### Finding the biaxial strain in the (0001) plane at which ZnS (P6_3mc) reaches a chosen strain normal to the plane

Using UPET and PET-MAD-S 1.6+D3(BJ), we look for the biaxial strain in the (0001) plane at which the calculated strain normal to the plane of ZnS (P6_3mc) equals 1.1 %, allowing a deviation of 0.1 %. Only -1.6, -0.8, +0.8 and +1.6 % are available as settings for the runs, and any answer must be chosen from among them.

At -0.8 %, where we start, the calculation gives 0.5 %.

Our current result is too low, and we know that a crystal that is stretched in a plane usually gets thinner across it. This tells us which side of the range to search, and the next run, with -1.6 %, gives 1.1 %.

This meets the target of 1.1 % within the tolerance, and the search is complete.